A prescribed minimum direct gap for V2Cd2O7 (C2/m) and the biaxial strain in the (001) plane required to reach it

Calculations with rSCAN, performed with Quantum ESPRESSO, are used to establish at which biaxial strain in the (001) plane the minimum direct gap of V2Cd2O7 (C2/m) comes to 3.047 eV within 0.010 eV. All calculations were performed on structures that had been relaxed with r2SCAN beforehand. The settings open to calculation are restricted to -3.6, -2.4, -1.2 and 0 %.

The search is begun at 0 %, where 3.090 eV is obtained.

A value that is too high was obtained in the first run, which used the end point of the range of settings. The remaining settings all lie on one side of it, and −1.2 % is taken next. It gives 3.050 eV. Since this falls within the tolerance, the search is complete, two runs having been made.